Runs with rigid-ion Morse in LAMMPS 22 Jul 2025 are used to find the biaxial strain in the (001) plane at which ZrO2 (P4_2/mnm) reaches a mean nearest-neighbour distance of 2.1105 Å. A deviation of up to 0.0010 Å is accepted. Calculations are available only at 0, +1.2, +2.4 and +3.6 %.

Run 1 is at 0 % and gives 2.0912 Å. A result that is too low calls for a change of setting. The change is chosen because stretching a crystal usually moves its atoms apart. +2.4 % is taken next. It yields 2.1159 Å. The runs at 0 % and +2.4 % lie on either side of the target. A run at +1.2 % follows. Its result is 2.1107 Å. The result matches the target of 2.1105 Å within the tolerance. No further run is needed. By interpolation, the setting for exactly 2.1105 Å is about +1.19 %.